# Screening crystals that contain arsenic by their density

Our goal is a density of 3.195 g/cm³, within 0.100 g/cm³, and the candidates are 15 crystals that contain arsenic. Each is calculated separately with AM05 using SIESTA 5.4.2. The mean atomic mass is already known for every candidate, and the table below lists it.

| candidate | mean atomic mass (u) |
|---|---|
| Al5GaSb2As4 (P1) | 62.32 |
| Mg2AsBr (P-6m2) | 50.86 |
| Ga5AsN4 (I-4m2) | 47.96 |
| KMgAs (P4/nmm) | 46.11 |
| In4AsP3 (P-4m2) | 78.39 |
| Al2In6SbAs7 (Amm2) | 86.82 |
| AlAs (zinc blende) | 50.95 |
| Mg3AsP (Cmme) | 35.76 |
| Al4AsP3 (Amm2) | 34.47 |
| Al6GaAs6P (Cm) | 50.87 |
| Cu3AsSe4 (I-42m) | 72.68 |
| SrCo2As2 (I4/mmm) | 71.07 |
| In4As3P (Pmm2) | 89.38 |
| Ga3InSb2As2 (P3m1) | 89.67 |
| Ga3InAsN3 (P3m1) | 55.12 |

The choice of candidates is guided by what earlier results show for crystals that contain arsenic, namely that those with a higher mean atomic mass mostly have a higher density.

We start with Al5GaSb2As4, for which the calculation gives 4.116 g/cm³. That result is too high, so a crystal with a lower mean atomic mass comes next: Mg2AsBr, whose mean atomic mass is 50.86 u. It gives 3.188 g/cm³. This crystal is therefore the one the search was looking for.